At which biaxial strain in the (001) plane does the mean nearest-neighbour distance of TaCo3Ni3Mo (Pm) come to 2.460 Å, within 0.002 Å? I tried to answer this with EAM calculations in LAMMPS. The settings available to me were limited to -2.25, -1.5, -0.75 and 0 %.

I began with 0 %, which gives 2.503 Å. So far the value was too high. It is well established that stretching a crystal usually moves its atoms apart, so the next setting to try was -0.75 %, and it gave 2.502 Å. The direction was right, the distance too short. At -1.5 %, further on, I get 2.489 Å. The last step helped but was not enough. Going on to -2.25 %, I obtained 2.461 Å. That result lies within the tolerance, so four runs were all it took.